Target: a band gap of 3.72 eV, within 0.20 eV, among 12 crystals of space group I-42m. Each candidate is calculated in turn with PBE in the unnamed plane-wave code. Below are the candidates with their volume per atom, obtained in earlier calculations.

| candidate | volume per atom (Å³) |
|---|---|
| MgBe3O4 | 8.1 |
| Cu2ZnSnS4 | 20.4 |
| AlGaAg2Se4 | 25.5 |
| Zr3HfSe8 | 24.4 |
| HfTi3S8 | 19.2 |
| Zr3HfO8 | 11.5 |
| CaBe3O4 | 8.9 |
| YTiAl2O6 | 9.8 |
| Na3VO4 | 15.3 |
| Zr3HfS8 | 20.9 |
| BaLi2GeS4 | 22.9 |
| Na3PO4 | 14.1 |

As earlier results for crystals of space group I-42m show, a larger volume per atom usually means a smaller band gap. Candidates are chosen with this in mind. Starting with Zr3HfO8 gives a band gap of 4.16 eV. Next, Na3PO4, picked for its larger volume per atom of 14.1 Å³ because the last value was too high. It returns 3.82 eV. This is the crystal the search was looking for, so it ends here.